# Determination of the thickness of a film with (0001) faces at which GaInO3 (R-3) reaches a specified electron affinity

This entry records the search for the thickness of a film with (0001) faces at which the electron affinity of GaInO3 (R-3) reaches 3.910 eV, within 0.030 eV. Each run is a PBE calculation performed in SIESTA. Calculations are available only at the following settings: 4.8, 9.5, 14.3 and 19.1 Å.

At 9.5 Å, the initial calculation yields 4.456 eV.

Being too high, this value calls for a second run, since the direction cannot be inferred from one point. At 4.8 Å the result is 3.918 eV.

With this result inside the tolerance, the search is complete after two runs.